To find the biaxial strain in the (001) plane that gives LuNbSi2O8 (I-4m2) a volume per atom of 10.602 Å³ (within 0.040 Å³), we ran a series of SevenNet-l3i5+D3(BJ) calculations in SevenNet 0.13.0. Only the settings -3, -1.5, 0, +1.5 and +3 % can be used here, so any value in between has to be judged from these runs.

The first run, at 0 %, gives 10.937 Å³.

At this point the result is too high. It is known that stretching a crystal usually gives it more volume. Following that, the next run uses -1.5 %, and the value there is 10.720 Å³.

A linear estimate from the last two runs puts the target near -2.3 %. We run at -3 %, the closest available setting, and get 10.512 Å³.

This search finds no acceptable setting. The results for the adjacent settings -3 % and -1.5 % lie on either side of 10.602 Å³, and both fall outside the tolerance. -3 % is closer, with 10.512 Å³. By linear interpolation, the target corresponds to roughly -2.4 %.